The question here is which thickness of a film with (11-20) faces brings the surface energy of Al6NiRu (P-6m2) to 1.45 J/m², within 0.01 J/m². I ran LDA in Quantum ESPRESSO to find it. The available runs cover 4.2, 6.3, 8.4 and 10.4 Å and nothing in between.

The run at 10.4 Å comes out at 1.39 J/m².

My first run used a setting at one end of the available range, and the value came out too low. That left only the settings on one side. I ran 6.3 Å next, and it gave 1.45 J/m². This lies close enough to the target of 1.45 J/m², and I stopped after two runs.